**Matching a set band gap within a group of crystals that contain zinc**

We search 17 crystals that contain zinc for a band gap of 3.18 eV, within 0.10 eV. Each candidate needs its own calculation. These use r2SCAN in the unnamed code. The structures used here come from an earlier relaxation with PBE. The following table gives the known mean atomic mass of every candidate.

```
candidate    structure  mean atomic mass (u)
Zn4Te2SeS           Cm                  78.5
MgZnO2              Cm                  30.4
HfZn2SnO6           R3                  52.4
V3Zn8Pd         P4/mmm                  65.2
MgZnAl3InO8         Cm                  29.5
MgZn4CdO6         P3m1                  41.2
Ba2YZn4O8         Cmmm                  50.2
MgZn2O3          P-3m1                  33.8
ZnCdGe2O4           Cm                  48.4
ZnCd3O4           C2/m                  58.3
CsLiZnF4        P4/mmm                  40.2
ZnCdCu2F8         Cmme                  38.1
ZnTlCuSb2         Pmmm                 115.4
Zn4CdSnO6           Cm                  49.1
La4ZnPdO8         C2/m                  61.1
Mg2ZnHgO4         Amm2                  47.3
Zn2Cu3O5          R-3m                  40.1
```

Among crystals that contain zinc, a higher mean atomic mass mostly goes with a smaller band gap. This is known from earlier results. It guides the choice of candidates. We begin with Zn2Cu3O5, which gives 0.00 eV. This is too low. So we pick a crystal with a lower mean atomic mass: MgZnAl3InO8, with 29.5 u. It gives 3.17 eV. The tolerance is met. We have found the crystal we were looking for.